A crystal with the wanted Debye temperature, picked from crystals of four elements

Goal: find which of 10 crystals of four elements has a Debye temperature of 372 K, within 20 K. We calculate the Debye temperature one candidate at a time with PET-OMAD-S in UPET 0.3.1. For a start, here is the volume per atom of each candidate from earlier calculations.

```
candidate    structure  volume per atom (Å³)
CsPbI2Cl          Pmmm                  42.1
GaIn3Te3Se        Immm                  26.9
Li4Al4Si3Ge      P-43m                  17.2
ZrNbCN            P3m1                  11.4
ScZnAlPd         F-43m                  15.7
ZrNbSiC            R3m                  14.8
TaNbWC3           P3m1                  10.7
TaNb3V2C6         C2/m                  10.3
Al2In6AsP7        P3m1                  24.4
AlGaIn2Sb4       P-42m                  31.6
```

Earlier work on crystals of four elements suggests a rule of thumb: where the volume per atom is larger, the Debye temperature is mostly lower. We follow it here.

Run 1 is GaIn3Te3Se, and the Debye temperature comes out as 187 K.

Too low, so we chose Li4Al4Si3Ge, with a smaller volume per atom of 17.2 Å³. It gives 582 K.

From a straight line through the last two results, we'd want a volume per atom near 22.4 Å³. Al2In6AsP7 comes nearest (24.4 Å³) and gives 308 K.

Search closed after three runs without a hit. Going by the results so far and the rule we used to steer the search, the crystal we want should have a volume per atom between 17.2 Å³ and 24.4 Å³, but none of the remaining candidates falls in that window. The closest was Al2In6AsP7, at 308 K.